### Search for a chosen maximum atomic spin moment among films that contain silicon

Calculations with r2SCAN in the unnamed plane-wave code search 10 films that contain silicon for a maximum atomic spin moment of 2.23 μB, within 0.06 μB. One candidate is calculated at a time.

Earlier calculations provide the density of states near the Fermi level of all candidates. They are collected in the table below.

```
candidate           crystal structure                     film  DOS within 0.2 eV of the Fermi level (states/eV per atom)
FeMoSi2(001)                        –   9 Å, Mo at the surface                                                        0.5
Zr2TiVSi4(100)                      –    8 Å, V at the surface                                                        0.5
AlFe4Si2(001)                       –  10 Å, Si at the surface                                                        0.5
VNi4Si2Ge(100)                      –    9 Å, V at the surface                                                        0.4
Ti2VSi2Ge(010)                      –    9 Å, V at the surface                                                        0.6
TaFe2MoSi4(001)                     –   9 Å, Ta at the surface                                                        0.6
HfCoNiSi2(100)                  I-4m2                    5.6 Å                                                        0.6
Mn5Al3Co10Si2(110)                  –  10 Å, Si at the surface                                                        0.4
Ta2NbV2Si2Ge2(001)                  –   13 Å, V at the surface                                                        0.7
CrFe2MoSi4(001)                     –   9 Å, Cr at the surface                                                        0.5
```

For films that contain silicon, earlier results link a higher density of states near the Fermi level with a smaller maximum atomic spin moment in most cases. The choice of the next candidate followed this rule.

Ta2NbV2Si2Ge2(001) is calculated first. Its maximum atomic spin moment comes out as 1.68 μB. The result is below the target. So the next candidate has a lower density of states near the Fermi level: TaFe2MoSi4(001), at 0.6 states/eV per atom. It gives 2.22 μB. The crystal meets the condition. The search took two runs.